The aim is a minimum direct gap of 3.50 eV (tolerance 0.01 eV) for Zn2Sn3O8 (P6_3mc), to be reached by adjusting the biaxial strain in the (0001) plane. All runs are carried out with GPAW 26.7.0 at the HSE06@PBE level. Prior to these calculations, all structures were relaxed using PBEsol. Only the settings -3, -2, -1 and 0 % can be used for runs.

The first run, at 0 %, gives 3.28 eV. The first run was made at an extreme of the available settings, and the value obtained was too low. Only the settings on one side therefore remain, and -1 % is taken next. It gives 3.37 eV.

From a straight line through the two latest points, the target is expected at about -2.4 %. A run at -2 %, the nearest possible setting, gives 3.44 eV. A linear estimate from the last two results places the target near -2.9 %. The closest setting available is -3 %, which yields 3.50 eV. The target of 3.50 eV is thus reached within the tolerance, and the search ends here.

The runs described above are listed below in the order in which they were carried out.

| strain (%) | minimum direct gap (eV) |
|---|---|
| 0 | 3.28 |
| -1 | 3.37 |
| -2 | 3.44 |
| -3 | 3.50 |